Target density for Ta2O5 (Cmmm): search over share of Ta replaced by Nb

Calculations with SevenNet-l3i5 in SevenNet are used to determine the share of Ta replaced by Nb at which the density of Ta2O5 (Cmmm) equals 4.31 g/cm³, within 0.20 g/cm³. Calculations are available only at the following settings: 0, 25, 50, 75 and 100 %.

At 75 %, the first run yields 5.12 g/cm³. This is above the target, and a single run does not show which way to go, so a second run is made at 50 %. It gives 5.87 g/cm³. The last step went in the wrong direction, so the next run is at 100 %, on the other side. It gives 4.37 g/cm³. This meets the target within the tolerance. In total, three runs were needed.